Identification of a crystal with a specified maximum atomic spin moment among crystals that contain arsenic

The following question is considered: which of 11 crystals that contain arsenic has a maximum atomic spin moment of 2.29 μB, within 0.08 μB? The maximum atomic spin moment is obtained with PBE in SIESTA 5.4.2, one candidate after another. Values of the density of states near the Fermi level are available from earlier calculations for all candidates and are summarised in the following table.

```
candidate   structure  DOS within 0.2 eV of the Fermi level (states/eV per atom)
BaMn2As2       I4/mmm                                                       0.70
Fe3Rh3AsP2         Pm                                                       0.69
SrCoNiAs2       I-4m2                                                       0.83
Fe3Ir3AsP2         Pm                                                       0.46
Cs2TiAsP         Immm                                                       0.39
Fe3Co3AsP2         Pm                                                       0.67
Co4GeAs         P-6m2                                                       0.92
CaCo2As2       I4/mmm                                                       0.55
CrAs             Pnma                                                       0.41
BaNi2AsP         P4mm                                                       0.77
Fe3Ni3AsP2         Pm                                                       0.68
```

In earlier results for crystals that contain arsenic, the maximum atomic spin moment mostly falls as the density of states near the Fermi level rises, a higher density of states near the Fermi level going with a smaller maximum atomic spin moment. This trend guides the selection. As the first candidate, Fe3Ni3AsP2 is taken. Its maximum atomic spin moment comes out as 2.06 μB. Since the value falls short of the target, a candidate with a lower density of states near the Fermi level is chosen, namely Fe3Co3AsP2 (0.67 states/eV per atom). The calculation yields 2.25 μB. With this, the crystal that was sought has been found.